### Setting the in-plane stress of CuBiTeO (P4/nmm) through the biaxial strain in the (001) plane

For CuBiTeO (P4/nmm), the biaxial strain in the (001) plane is sought at which the in-plane stress equals -0.71 GPa within a tolerance of 0.10 GPa. The calculations use r2SCAN in VASP. At settings other than -1, -0.5, +0.5 and +1 %, no runs could be done.

At +0.5 %, the first calculation yields 0.64 GPa.

It is known that more stretching needs more tensile stress. With the current value too high, the search therefore moves to -1 %, where the result is -1.40 GPa.

A linear estimate from the last two results places the target near -0.49 %. The run is made at -0.5 %, the closest available setting, and yields -0.68 GPa.

Since this value satisfies the tolerance, the search terminates after three runs.